The aim is to find, among 9 crystals of space group P3m1, one whose density of states near the Fermi level equals 0.27 states/eV per atom within 0.01 states/eV per atom. Candidates are calculated one at a time with LDA, using GPAW. Structural relaxation had been carried out with rev-vdW-DF2 before the present calculations.

For each candidate, the mean atomic mass is available in advance, as listed below.

| candidate | mean atomic mass (u) |
|---|---|
| VSnSe3S | 73.1 |
| ZrTiVS6 | 42.5 |
| NbWSeS3 | 75.3 |
| Si2GeSnC2 | 45.3 |
| HfPbAsN | 118.7 |
| VWTe3Se | 116.1 |
| ScGe2AsO5 | 38.3 |
| Si3SnC2 | 37.8 |
| WPbTe2S2 | 118.4 |

For crystals of space group P3m1, earlier results indicate that the density of states near the Fermi level is mostly higher where the mean atomic mass is higher. This trend guides the search.

The calculation begins with ScGe2AsO5 and yields 0.30 states/eV per atom. Since the result exceeds the target, the next candidate has a lower mean atomic mass. This is Si3SnC2 (37.8 u), which gives 0.27 states/eV per atom. With a result matching 0.27 states/eV per atom, this crystal is the one sought, identified after two runs.